# Finding the biaxial strain in its plane at which Bi2TeSe2 (single layer) reaches a chosen maximum zone-centre phonon frequency without LO shift

For Bi2TeSe2 (single layer), the question is what biaxial strain in its plane gives a maximum zone-centre phonon frequency without LO shift of 167.29 cm⁻¹, within 0.70 cm⁻¹. Runs at different settings were calculated in VASP with LDA. No settings other than -1.6, -0.8, 0, +0.8 and +1.6 % can be used in the calculations.

The first run, at +0.8 %, gives 170.39 cm⁻¹. The value is above the target. Since a single run does not show the direction, a second run at −0.8 % is needed, and it gives 177.62 cm⁻¹. Drawing a straight line through the last two results puts the target at about +1.49 %. The closest available setting is +1.6 %, and there the value is 166.97 cm⁻¹. This meets the target of 167.29 cm⁻¹ within the tolerance, and the search ends.